# Dependence of the density of CoRu7 (P4/mmm) on strain along [001] under uniaxial stress

The aim is the strain along [001] under uniaxial stress that brings the density of CoRu7 (P4/mmm) to 12.06 g/cm³ within 0.01 g/cm³. The calculations use r2SCAN in the unnamed code. Calculations are available only at -0.8, 0, +0.8 and +1.6 %.

The calculation at 0 %, the starting point, gives 12.10 g/cm³. It is known that stretching a crystal usually lowers its density. As the result was too high, the search moved to +1.6 % and obtained 12.02 g/cm³. The linear estimate from the last two runs places the target near +0.80 %. We run at +0.8 %, the closest available setting, and obtain 12.06 g/cm³. This value falls within the tolerance, and no further runs are needed.

All runs are collected in the table below, in the order of execution.

```
strain (%)  density (g/cm³)
0                     12.10
1.6                   12.02
0.8                   12.06
```